Identifying a crystal among crystals that contain scandium with a required minimum direct gap

Among 9 crystals that contain scandium, a crystal with a minimum direct gap of 0.7 eV, within 0.1 eV, is sought. The candidates are calculated individually with PW91 in VASP 6.6.1. The geometries were not optimised in these runs but taken from relaxations performed with PBEsol.

For all candidates, the mean atomic mass is available in advance, as follows.

| candidate | mean atomic mass (u) |
|---|---|
| ScAlAsN (P3m1) | 40.2 |
| ScAl2InO6 (P2_1/c) | 31.0 |
| ScAlO3 (R32) | 24.0 |
| Sc2GeTe2Se2 (Imm2) | 82.2 |
| NaScZn4N4 (P2/m) | 38.5 |
| ScAlIn4N6 (P3m1) | 51.3 |
| Sc2GeTe3Se (Imm2) | 89.2 |
| LuScAl2O6 (P2_1/c) | 37.0 |
| ScAlN2 (R3m) | 25.0 |

Among crystals that contain scandium, a higher mean atomic mass has in earlier results mostly gone together with a smaller minimum direct gap. The search makes use of this tendency.

Calculation begins with ScAlN2, which gives 3.2 eV. The last value being too high, ScAlIn4N6 follows, with a higher mean atomic mass of 51.3 u. It returns 0.8 eV. This is the crystal that was sought, and the search ends here.